Can one of 10 crystals that contain tin reach an effective electron mass of 0.49 mₑ? A match within 0.03 mₑ counts. We test candidates one after another with PBE, run in VASP.

The band gap of every candidate is already known from earlier calculations. Here they are.

| candidate | structure | band gap (eV) |
|---|---|---|
| HfSi2SnO8 | P3 | 3.34 |
| SnC | wurtzite | 0.80 |
| Cd3Sn3Se5S | P3m1 | 0.57 |
| Cd3SnSe2S2 | P3m1 | 0.85 |
| CaHfSnPbO6 | Pmm2 | 3.15 |
| BaSn2PbO6 | P4_2/mcm | 1.19 |
| Rb2SnF6 | P-3 | 5.18 |
| HfSi2SnO8 | P2_1 | 3.33 |
| MgGeSn2O6 | R3 | 1.91 |
| ZnCdSnO4 | Pmc2_1 | 0.54 |

A rule of thumb guides the next pick. In earlier results for crystals that contain tin, those with a larger band gap mostly have a larger effective electron mass.

For Rb2SnF6, the first candidate, the effective electron mass is 0.70 mₑ. To bring the value down, we need a smaller band gap. HfSi2SnO8 (P3) has 3.34 eV and gives 1.02 mₑ. The rule of thumb fails for HfSi2SnO8 (P3). Its result lies further off. Clearly the band gap is not the only factor, so the search goes on. To bring the value down, we need a smaller band gap. SnC has 0.80 eV and gives 0.08 mₑ. A linear estimate puts the ideal band gap at about 1.91 eV. Among those left, MgGeSn2O6 is nearest with 1.91 eV. It gives 0.82 mₑ. Fitting a straight line to the last two results gives a band gap of about 1.42 eV. So BaSn2PbO6 is next, at 1.19 eV. Its result is 0.49 mₑ. This crystal is the one that was sought, and the search stops.